Calculations with PBE+D3(BJ) in GPAW are used to track down the pressure at which the lattice parameter c of ReW2MoSe8 (P3m1) comes to 24.599 Å, allowing a margin of 0.060 Å. Runs are available at 0, 2, 4, 6 and 8 GPa and at no other settings.

A first calculation at 2 GPa yields 24.897 Å.
It is known that pressure usually shortens the lattice parameters. Since the value found so far is too high, the search shifts accordingly to 6 GPa, where the result is 24.340 Å.
A straight line through the last two runs reaches the target at about 4.1 GPa. The nearest available setting is 4 GPa, which gives 24.583 Å.
That is within the tolerance, so the search ends there, after three runs.